# Screening strontium-doped crystals for a target substitution energy

Search among 9 strontium-doped crystals for a substitution energy of 0.448 eV (tolerance 0.090 eV). Each candidate run separately, HSE06 in the unnamed plane-wave code. Candidates with their change in volume per atom, as calculated before:

| candidate | crystal structure | defect | change in volume (%) |
|---|---|---|---|
| Ba5Ga5Sn | P-6m2 | Sr-doped, cell of 33 atoms | −0.724 |
| BaYAgTe3 | Cmcm | Sr-doped, cell of 36 atoms | −0.774 |
| YTaO4 | P2/c | Sr-doped, cell of 24 atoms | 4.513 |
| BaTiO3 | P4mm | Sr-doped, cell of 40 atoms | −1.040 |
| CaAl2Ni3 | P6/mmm | Sr-doped, cell of 36 atoms | 0.915 |
| YP5 | P2_1/m | Sr-doped, cell of 36 atoms | 1.486 |
| KNbO3 | Amm2 | Sr-doped, cell of 30 atoms | −2.344 |
| Ba2SiTe4 | P2_1/m | Sr-doped, cell of 28 atoms | −0.817 |
| MoN | P6_3/mmc | Sr-doped, cell of 32 atoms | 3.049 |

Earlier results for strontium-doped crystals show that a larger change in volume per atom mostly goes with a higher substitution energy. This guides the choice of candidates here.

1. Began with Sr-doped MoN, which gives 1.968 eV.
2. Above target, so smaller change in volume per atom next: Sr-doped YP5, change in volume per atom 1.486 %, gives 1.824 eV.
3. Too high, so the search moves to a smaller change in volume per atom. Sr-doped Ba5Ga5Sn, with −0.724 %, gives 0.150 eV.
4. To bring the result up, Sr-doped CaAl2Ni3 is calculated next, with a larger change in volume per atom of 0.915 %. It gives 0.464 eV.

Accepted as the crystal looked for. Total: four runs.